Which of the films that contain gallium has the wanted electron affinity?

Out of 12 films that contain gallium, which one has an electron affinity of 3.851 eV (within 0.050 eV)? To find out, we calculated the electron affinity for the candidates one after the other, using RPBE in GPAW. For the crystal structures we relied on a previous relaxation done with PBE. The table below lists the band gap of each candidate, taken from earlier calculations.

```
candidate        crystal structure                    film  band gap (eV)
Ga2O3(100)                    C2/m                  18.2 Å           2.10
Ga2PN(11-20)                  P3m1                   7.1 Å           1.13
GaAlSb2(11-20)                P3m1                  11.0 Å           0.99
GaInAs2(11-20)                P3m1                   8.4 Å           1.19
GaInAsN(11-20)                P3m1                   7.4 Å           0.31
GaCuPCl(11-20)                 R3m                   7.7 Å           1.87
Ga2AsP(110)                 Pmc2_1                   3.4 Å           2.16
Ga3AsP2(010)                  Imm2                  17.8 Å           1.06
Al2Ga2AsP3(010)                 Cm                   3.9 Å           2.11
Ga2AsN(11-20)                 P3m1                   7.3 Å           0.61
GaAlN2(11-20)                 P3m1                   7.9 Å           2.11
GaInN2(11-20)                    –  7 Å, Ga at the surface           0.85
```

To pick candidates, we used a trend from earlier results for films that contain gallium. There, a larger band gap mostly comes with a smaller electron affinity.

For GaInAsN(11-20), our first candidate, we get an electron affinity of 4.284 eV. This is too high, so next we tried a crystal with a larger band gap: GaInN2(11-20), whose band gap is 0.85 eV. It gives 4.695 eV. The result for GaInN2(11-20) is further from the target than before, which the rule of thumb did not predict. The band gap is only part of the story, and the search goes on. Since the value is too high, I choose a crystal with a larger band gap, namely GaCuPCl(11-20) at 1.87 eV. Its result is 3.486 eV. The value is below the target, so we picked GaInAs2(11-20), which has a smaller band gap (1.19 eV). Its result is 3.863 eV. This matches 3.851 eV within the tolerance, so the search is over.